The question is which of 13 crystals that contain titanium has a formation energy of -2.49 eV/atom, within 0.10 eV/atom. The formation energy is calculated for one candidate at a time with PBEsol in Quantum ESPRESSO.

Listed below is the mean nearest-neighbour distance of every candidate, as obtained in earlier calculations.

```
candidate,structure,mean nearest-neighbour distance (Å)
TiZnO3,R3c,1.889
Ti2SnPb3O9,Pmm2,2.029
La2MgTiO6,P2_1/c,2.053
ZrHfTiPb3O9,Pm,2.062
Ti4NbN5,I4/mmm,2.088
Zr2HfTiS2O6,C2,2.019
TiNb2CN2,P-6m2,2.187
TiTaWN3,P-62m,2.047
TiTa2C2,R-3m,2.151
TiTaNbC3,P-3m1,2.189
TiTaAl2,Cmmm,2.796
SrTiO3,P4/mbm,2.104
TiSiGe,C2/c,2.562
```

In earlier results for crystals that contain titanium, the formation energy is mostly higher where the mean nearest-neighbour distance is larger. This is used to choose the next candidate.

First in line is TiNb2CN2, whose formation energy is -1.07 eV/atom. Too high. Next comes TiZnO3, whose mean nearest-neighbour distance is smaller, at 1.889 Å, and its result is -2.45 eV/atom. This crystal is the one the search was looking for, found after two runs.